# Finding the strain along [1-100] under uniaxial stress that gives W4Te7Se (P3m1) a chosen density

In this search, the setting that changes is the strain along [1-100] under uniaxial stress, and the goal is a density of 9.18 g/cm³ for W4Te7Se (P3m1), within 0.01 g/cm³. All runs use rev-vdW-DF2 in CP2K 2026.2. Only the following settings can be computed: -3, -2, -1 and 0 %.

At 0 %, the starting point, the result is 9.12 g/cm³. The value so far is too low. Since stretching a crystal usually lowers its density, the next setting to try is -1 %, on the side this points to. It gives 9.17 g/cm³. With this, the target of 9.18 g/cm³ is met within the tolerance, and no further runs are needed.